Among 10 crystals of space group C2 that contain selenium, which one reaches a volume per atom of 25.45 Å³ within 0.50 Å³? MACE-MPA-0 calculations in MACE test one candidate at a time. The table lists the known mean atomic mass of every candidate.

| candidate | mean atomic mass (u) |
|---|---|
| Sn4Pb6Te6SeS3 | 132.94 |
| Si3SeO8 | 24.27 |
| CdCu2GeSe2S2 | 66.77 |
| Al2Au2SeS3 | 77.88 |
| ZnCu2GeSe2S2 | 60.90 |
| GaTlTeSe | 120.17 |
| MgZn4CdSe6 | 72.67 |
| GaIn3Te2Se2 | 103.42 |
| AlGaCu2Te2Se2 | 79.62 |
| SiSe2 | 62.01 |

For crystals of space group C2 that contain selenium, earlier results link a higher mean atomic mass to a larger volume per atom in most cases. The choice of the next candidate follows this trend.

1. The first candidate is Sn4Pb6Te6SeS3, with a volume per atom of 31.58 Å³.
2. Too high, so the search moves to a lower mean atomic mass. The choice is GaIn3Te2Se2, with 103.42 u, which gives 31.94 Å³.
3. Against the rule of thumb, GaIn3Te2Se2 moved the result away from the target. The mean atomic mass alone does not decide the outcome. Since the value lies above the target, CdCu2GeSe2S2 is chosen next for its lower mean atomic mass of 66.77 u. It yields 22.10 Å³.
4. Drawing a straight line through the last two results gives a mean atomic mass of about 79.25 u. AlGaCu2Te2Se2, with 79.62 u, lies nearest and yields 25.34 Å³.

This is the crystal that was looked for, and the search stops here.